This section searches 15 films with (001) faces for an ionisation energy of 6.9 eV, within 0.1 eV. Each candidate is calculated in turn with LDA in CP2K.

The following table gives the mean nearest-neighbour distance of each candidate. The values come from earlier calculations.

| candidate | crystal structure | film | mean nearest-neighbour distance (Å) |
|---|---|---|---|
| CdCl2(001) | Pnnm | 9.7 Å | 2.5223 |
| Sc2InN3(001) | Immm | 9.6 Å | 2.1244 |
| Al3In2N5(001) | – | 10 Å, In at the surface | 2.0086 |
| GeO2(001) | rutile | 7.2 Å | 1.8053 |
| Zr3Si3S4O8(001) | – | 8 Å, S at the surface | 1.8315 |
| Ti2SeO3(001) | – | 9 Å, Se at the surface | 1.9048 |
| AlGaInN3(001) | P2_1 | 9.8 Å | 1.8858 |
| MgF2(001) | rutile | 6.2 Å | 1.8980 |
| SnPb2S3(001) | Immm | 12.4 Å | 2.6896 |
| ZrTiO4(001) | P2/c | 7.7 Å | 1.9173 |
| TlI(001) | – | 8 Å, Tl at the surface | 3.0997 |
| Al2O3(001) | C2/m | 10.9 Å | 1.7469 |
| CsI(001) | – | 8 Å, Cs at the surface | 3.6709 |
| Ge2PbSe3(001) | – | 9 Å, Ge at the surface | 2.7625 |
| SiGeO4(001) | P2_1/c | 9.3 Å | 1.7196 |

Within films with (001) faces, the ionisation energy is mostly lower where the mean nearest-neighbour distance is larger. This rule from earlier results directs the search.

The search starts with Al3In2N5(001). The result is 2.3 eV.

The result is too low. So the search turns to a smaller mean nearest-neighbour distance. The choice is SiGeO4(001), at 1.7196 Å. Its result is 7.5 eV.

A linear estimate from the last two results gives a mean nearest-neighbour distance of about 1.7529 Å. The closest remaining candidate is Al2O3(001), with 1.7469 Å. Its result is 6.9 eV.

The target of 6.9 eV is reached within the tolerance. This crystal is the answer, found after three runs.